The question was at which strain along [100] under uniaxial stress the band gap of AlGaIn2N4 (Cm) reaches 1.73 eV, within 0.01 eV. It was answered by calculations with HSE06@PBE in GPAW 26.7.0. All structures used here had first been relaxed with PBE. The settings at which runs are possible are limited to 0, +0.75, +1.5 and +2.25 %.

A value of 1.77 eV was obtained from the first run, at 0 %. Since the first run already used an extreme setting and its value came out too high, the search could only continue in one direction. The next run was made at +1.5 %, which gave 1.69 eV. A linear estimate from the last two runs puts the target at about +0.75 %, so the nearest setting available, +0.75 %, was used next. It gave 1.73 eV. With this result the target of 1.73 eV is reached within the tolerance, and the search was ended after three runs.